At which biaxial strain in the (0001) plane does the density of GaIn3Cd2O8 (R-3m) come to 6.745 g/cm³, within 0.010 g/cm³? Runs with PBE in Quantum ESPRESSO were made to find out. No runs were possible between or beyond the listed settings, which were -1.6, -0.8, 0, +0.8 and +1.6 %.

The search began at 0 %, which gave 6.625 g/cm³.

With the value so far too low, the search moved to the side indicated by the physics, because stretching a crystal usually lowers its density. The run at -0.8 % gave 6.686 g/cm³.

The last two runs, joined by a straight line, met the target near -1.57 %. The next run used -1.6 %, as near as was available, and gave 6.750 g/cm³.

That met the target of 6.745 g/cm³ within the tolerance, so the search stopped.